## Share of Ca replaced by Sr needed to reach a target formation energy in Ca3AsBr3 (Pm-3m)

Using r2SCAN in VASP 6.6.1, we determine at which share of Ca replaced by Sr the formation energy of Ca3AsBr3 (Pm-3m) comes to -2.175 eV/atom, within 0.008 eV/atom. The runs were limited to 0, 33.3, 66.7 and 100 %, and any answer has to be chosen from among these settings.

The first run, at 66.7 %, gives -2.154 eV/atom. The value is above the target. One run alone does not show the direction, so we try 0 % next and obtain -2.127 eV/atom.

The value moved away from the target, so the next calculation goes the other way, to 100 %. The result is -2.192 eV/atom. No available setting meets the target. Of the neighbouring settings 66.7 % and 100 %, whose results bracket -2.175 eV/atom, neither is close enough, and 100 % comes nearest with -2.192 eV/atom. Linear interpolation between them puts the target at about 85 %.